## A target density among crystals of space group C2/m that contain oxygen

We search 12 crystals of space group C2/m that contain oxygen for a density of 3.57 g/cm³, with a tolerance of 0.20 g/cm³. Candidates are calculated one by one using LDA in CP2K 2026.2.

The mean atomic mass needs no new calculation. Its values for all candidates are:

| candidate | mean atomic mass (u) |
|---|---|
| MgAs2O6 | 30.02 |
| MgBi2O6 | 59.81 |
| V2ZnO6 | 29.25 |
| ZrO2 | 41.07 |
| ScAlCu2O4 | 32.88 |
| ZrGe3O8 | 36.43 |
| MgSb2O6 | 40.42 |
| Cd2Sn3O8 | 54.53 |
| MgP2O6 | 20.25 |
| Bi4SbIO4 | 114.86 |
| Bi4AsIO4 | 110.17 |
| Na2CaSnO4 | 33.60 |

Earlier results for crystals of space group C2/m that contain oxygen suggest a rule. Those with a higher mean atomic mass mostly show a higher density, and this steers the choice.

1. Starting with Bi4AsIO4, we get 9.45 g/cm³.
2. The value is too high. MgP2O6, with a lower mean atomic mass of 20.25 u, comes next and gives 3.10 g/cm³.
3. The last two results, joined by a straight line, point to a mean atomic mass near 26.91 u. Running V2ZnO6, whose mean atomic mass of 29.25 u is the nearest among those left, gives 4.67 g/cm³.

This search ends after three runs with no match for the target of 3.57 g/cm³. By the search rule, the mean atomic mass of the wanted crystal should lie between 20.25 u and 29.25 u. No candidate left on the list has a mean atomic mass there. The best result so far was that of MgP2O6, at 3.10 g/cm³.